Here are 14 crystals of three elements. We want one whose formation energy comes to −0.35 eV/atom, within 0.06 eV/atom. Candidates are calculated one after another with PBEsol in VASP. The following table lists the known mean atomic mass of each candidate:

| candidate | mean atomic mass (u) |
|---|---|
| Sn5TeS4 (I4/m) | 84.9 |
| LiZn2O3 (C2/c) | 30.9 |
| Si6PbC (P1) | 48.5 |
| Ti2TeS3 (R-3m) | 53.3 |
| Mg6SeS5 (P3m1) | 32.1 |
| Co3Au3Sn2 (Pmm2) | 125.6 |
| Cu2AgAu (Pmm2) | 108.0 |
| Ta2NbP3 (Amm2) | 91.3 |
| AlBAs2 (P3m1) | 46.9 |
| AgAu6Sn5 (P3m1) | 156.9 |
| Al5Ga2N7 (R3m) | 26.6 |
| InAgAu2 (P3m1) | 154.2 |
| MgCo6Ge6 (P6/mmm) | 62.6 |
| KCuO (P6_3/mmc) | 39.5 |

Earlier results for crystals of three elements show a pattern. Those with a higher mean atomic mass mostly have a higher formation energy. That helps steer the search. First up is Cu2AgAu, with a result of 0.06 eV/atom. That is too high, so the next candidate should have a lower mean atomic mass. The choice is Sn5TeS4, whose mean atomic mass is 84.9 u. It gives −0.39 eV/atom. It lies within the tolerance, so this is the crystal that was sought. The search took two runs.